**Finding a chosen mean nearest-neighbour distance among crystals that contain sulfur**

Which of 10 crystals that contain sulfur has a mean nearest-neighbour distance of 2.5973 Å, within 0.0090 Å? The mean nearest-neighbour distance is calculated for one candidate at a time. The calculations use PBE+D3(BJ) in VASP 6.6.1. The table lists the mean atomic mass of each candidate. These values are already known.

```
candidate	structure	mean atomic mass (u)
WSeS	Pm	98.3
Mo2TeSe2S	Cm	84.9
PtSnSe2S2	P3m1	89.3
Hf2Se3S	Cm	104.3
ZrHfTeSeS2	P3m1	90.1
ZrHfS4	C2/m	66.3
V2SeS3	P-3m1	46.2
WMo3S8	Pmm2	60.7
TiSn3S8	Pm	55.0
GeSn3Se6S2	P-3m1	80.6
```

The choice is guided by earlier results. In crystals that contain sulfur, the mean atomic mass and the mean nearest-neighbour distance mostly rise together. A higher mean atomic mass points to a larger mean nearest-neighbour distance.

The first candidate is V2SeS3. Its mean nearest-neighbour distance comes out at 2.3614 Å.

This lies below the target. A higher mean atomic mass should help. WSeS is taken next, with a mean atomic mass of 98.3 u. The result is 2.4496 Å.

The value is too low. The next crystal, Hf2Se3S, has a higher mean atomic mass: 104.3 u. It gives 2.5989 Å.

The value lies within the tolerance. The crystal we wanted has been found.